We want to know at which pressure the lattice parameter a of Cu2AsCl (P-6m2) comes to 4.0176 Å, allowing 0.0040 Å either way. PBE+D3(BJ) calculations in VASP will tell us. In this exercise, calculations are limited to 0, 2, 4, 6 and 8 GPa.

The calculation at 2 GPa comes out at 4.0502 Å. So far the value is too high. Since pressure usually shortens the lattice parameters, the next run uses 6 GPa, which gives 4.0052 Å. From a straight line through the last two points, the target should lie near 4.9 GPa. The closest setting we can use is 4 GPa, and there the result is 4.0263 Å. Between 4 GPa and 6 GPa there is no other setting to try, and the target of 4.0176 Å falls between their results. Neither result is within the tolerance. We report 4 GPa as the closest, with 4.0263 Å, and note that a straight line between the two results crosses 4.0176 Å at about 4.8 GPa.

To keep track, every run mentioned above is listed here in the order in which it was made.

```
pressure (GPa),a (Å)
2,4.0502
6,4.0052
4,4.0263
```